We search among 12 crystals that contain lithium for one with a minimum direct gap of 6.77 eV within 0.10 eV, computing one candidate after the other with WC in FLEUR MaX-R8.1. We take the crystal structures from an earlier relaxation with PBE.

The table below lists the known mean atomic mass of each candidate.

| candidate | structure | mean atomic mass (u) |
|---|---|---|
| NaLi4Tl3S4 | P-43m | 66.01 |
| LiNbO3 | R-3c | 29.57 |
| LiBr | rock salt | 43.42 |
| Li2ZrTeO6 | R3 | 32.87 |
| Li4PbSe2I2 | P4/mmm | 71.86 |
| Li6CdCl8 | Fm-3m | 29.18 |
| LiYTe2 | R3m | 87.76 |
| Li4AgI5 | I4/mmm | 77.01 |
| Li2Te | antifluorite | 47.16 |
| LiLaSn2O6 | Fm-3m | 47.93 |
| KLiAu2S2 | Amm2 | 84.02 |
| LiYF4 | R-3m | 28.64 |

Earlier results on crystals that contain lithium guide the search. In that group, crystals whose mean atomic mass is higher mostly have a smaller minimum direct gap.

1. A first calculation for Li2Te yields 2.99 eV.
2. The result falls short of the target. Next comes LiYF4, whose mean atomic mass is lower at 28.64 u, and it yields 6.81 eV.

This meets the target 6.77 eV, so this crystal is the one we look for. The search ends after two runs.